Biaxial strain in the (001) plane as a means to set the density of Si3Ge3SnC (Cm)

At which biaxial strain in the (001) plane does the density of Si3Ge3SnC (Cm) come to 4.44 g/cm³, within 0.01 g/cm³? This is answered with GFN1-xTB in tblite. Runs are available only at -1.5, 0, +1.5 and +3 %.

The first run, at +3 %, gives 4.25 g/cm³. So far the value is too low. It is known that stretching a crystal usually lowers its density. The search therefore moves to 0 %, which gives 4.38 g/cm³. A linear estimate from the last two runs puts the target near -1.4 %. The closest available setting is -1.5 %, which gives 4.44 g/cm³. That is within the tolerance, so no further run is needed.